Take Co2Si (P6_3/mmc). Which pressure gives it a density of states near the Fermi level of 0.84 states/eV per atom, to within 0.01 states/eV per atom? We'll find out by running PBEsol in VASP. The choices are 0, 4, 8 and 16 GPa. Those are the only settings we can run.

We start at 0 GPa. That gives 0.89 states/eV per atom. The first run used the extreme setting. Its value came out too high. That leaves one direction. We try 8 GPa and get 0.84 states/eV per atom. That is within the tolerance. We stop here.